# Matching a prescribed ionisation energy within films that contain zinc

Which of 15 films that contain zinc has an ionisation energy of 3.90 eV, to within 0.10 eV? The ionisation energy is obtained candidate by candidate from PBEsol calculations in the unnamed code.

Each candidate's band gap has been determined in earlier calculations. The values are as follows.

| candidate | crystal structure | film | band gap (eV) |
|---|---|---|---|
| ZnAl4As4Se(11-20) | R3m | 8.0 Å | 1.178 |
| ZnSe(11-20) | R3m | 4.0 Å | 2.594 |
| MgZn3O4(010) | Cm | 8.1 Å | 1.698 |
| ZnCd2Hg2S5(010) | Cm | 8.1 Å | 1.302 |
| SrZnCdAs2(11-20) | P3m1 | 6.5 Å | 0.393 |
| ZnBeS2(11-20) | R3m | 7.2 Å | 3.039 |
| ZnGeO3(100) | Pnma | 10.1 Å | 1.546 |
| Sr2ZnAsP(110) | Cmc2_1 | 12.2 Å | 0.721 |
| CaZnBiF(100) | P4/nmm | 4.2 Å | 0.161 |
| Mg3Zn2CdO6(10-10) | P31m | 10.0 Å | 1.758 |
| ZnHgSe2(100) | Pna2_1 | 7.2 Å | 1.057 |
| MgZnSe2(11-20) | R3m | 10.2 Å | 2.133 |
| MgZn2Cd2Te5(11-20) | R3m | 4.5 Å | 2.285 |
| ZnCdO2(11-20) | P3m1 | 6.7 Å | 0.912 |
| MgZn2CdS4(11-20) | P3m1 | 7.8 Å | 2.431 |

The choice of candidates rests on a trend seen in earlier results for films that contain zinc, where a larger band gap mostly comes with a higher ionisation energy. For the first candidate, ZnCd2Hg2S5(010), the calculation gives 5.82 eV. As the result exceeds the target, the next candidate has a smaller band gap. This is CaZnBiF(100), at 0.161 eV, which gives 3.06 eV. Following a straight line through the two most recent results leads to a band gap near 0.508 eV. The next candidate is therefore SrZnCdAs2(11-20), at 0.393 eV, giving 3.94 eV. The result matches the target of 3.90 eV within the tolerance, so this is the crystal that was looked for.